Finding the pressure that gives FeNi (P4/mmm) a target mean nearest-neighbour distance

The mean nearest-neighbour distance of FeNi (P4/mmm) depends on the pressure, and the task is to find the setting at which it equals 2.463 Å within 0.003 Å. All calculations use SevenNet-l3i5 in SevenNet. It should be kept in mind that the runs are restricted to the settings 0, 5, 10 and 15 GPa.

At 0 GPa, the first run gives a value of 2.504 Å.
So far the value is too high. Since pressure usually brings the atoms closer together, the next setting should lie on the side that corrects this, and 5 GPa was chosen. It gave 2.484 Å.
The last two runs define a straight line that crosses the target at about 10.2 GPa. Of the available settings, 10 GPa is closest, and it yields 2.464 Å.
This result lies close enough to the target, so no further runs are needed.